### Selection of crystals of the Cu3Au type by elastic constant C44

Which of 10 crystals of the Cu3Au type has an elastic constant C44 of 136 GPa, within a tolerance of 7 GPa? To answer this, the elastic constant C44 is computed for each candidate in turn with PBEsol in the unnamed plane-wave code. Previous calculations have established the mean nearest-neighbour distance of each candidate, and these values are summarized in the table.

```
candidate  mean nearest-neighbour distance (Å)
MgIn3                                   3.2308
YPt3                                    2.8729
Cd3Cu                                   2.9303
LiFe3                                   2.4651
AgRu3                                   2.7130
VRu3                                    2.6570
CoAu3                                   2.8047
Th3Na                                   3.5011
Rh3Mo                                   2.6942
LiCd3                                   3.0116
```

Among crystals of the Cu3Au type, previous calculations indicate that a larger mean nearest-neighbour distance generally accompanies a lower elastic constant C44. The search is directed accordingly.

The initial candidate, Cd3Cu, gives a value of 20 GPa. As the result is too low, VRu3 is chosen next, its mean nearest-neighbour distance of 2.6570 Å being smaller. It produces 200 GPa. A linear estimate from the last two results puts the target near a mean nearest-neighbour distance of 2.7542 Å. Of the candidates still available, AgRu3, at 2.7130 Å, is closest, and its calculation yields 144 GPa. This result is too high, so a crystal with a larger mean nearest-neighbour distance is taken next: CoAu3, whose mean nearest-neighbour distance is 2.8047 Å. It gives 23 GPa. The search ended without a match. The results obtained and the rule that guided the search indicate that the sought crystal would have a mean nearest-neighbour distance between 2.7130 Å and 2.8047 Å, yet none of the remaining candidates falls within that range. The closest result was that of AgRu3, at 144 GPa.